**Selecting a crystal by minimum direct gap from crystals of three elements**

Which of 14 crystals of three elements has a minimum direct gap of 0.605 eV, within 0.090 eV? We calculate the minimum direct gap for one candidate at a time with HSEsol in VASP. The crystal structures come from a prior relaxation with r2SCAN+D3(BJ).

Below, each candidate appears with its known mean atomic mass.

| candidate | structure | mean atomic mass (u) |
|---|---|---|
| Sb2TeSe2 | C2/m | 105.8 |
| WMoS4 | Cm | 68.0 |
| Hg2SO4 | P2/c | 71.0 |
| In2TeSe | Pmn2_1 | 109.1 |
| W4Se5O3 | Cm | 98.2 |
| Ga2TeSe | P-6m2 | 86.5 |
| Sb4Te5Se | Cm | 120.4 |
| Sb4Te5Se | C2/m | 120.4 |
| BiSb5Te9 | Cm | 131.1 |
| MoSnS4 | P-6m2 | 57.1 |
| Bi2Te2Se | R-3m | 150.4 |
| Cu2SO4 | P2/c | 31.9 |
| ZnIn2S4 | P6_3mc | 60.5 |
| GePBr | P6_3mc | 61.2 |

The choice follows a trend in earlier results for crystals of three elements: where the mean atomic mass is higher, the minimum direct gap is mostly smaller.

For the first candidate, In2TeSe, the calculation yields a minimum direct gap of 0.905 eV. Too high, so we turn to Sb4Te5Se (Cm), whose mean atomic mass of 120.4 u is higher. It gives 0.551 eV. This crystal is the one the search looks for, so the search ends here.